**Choice of share of Ti replaced by V for a set volume per atom of TiO2 (Pbca)**

This entry seeks the share of Ti replaced by V at which TiO2 (Pbca) has a volume per atom of 10.63 Å³. A deviation of 0.03 Å³ is accepted. The runs use PBEsol in the unnamed plane-wave code. The permitted settings are 0, 37.5, 50, 87.5 and 100 %. Runs at other settings are not possible.

At 87.5 % the result is 10.04 Å³. The result is too low. A second point is needed to find the direction. At 37.5 % the value is 10.37 Å³. The last step fell short. Going on to 0 % gives 10.64 Å³. This lies within the tolerance, and the search ends. By interpolation, the value of 10.63 Å³ lies at about 1.4 %.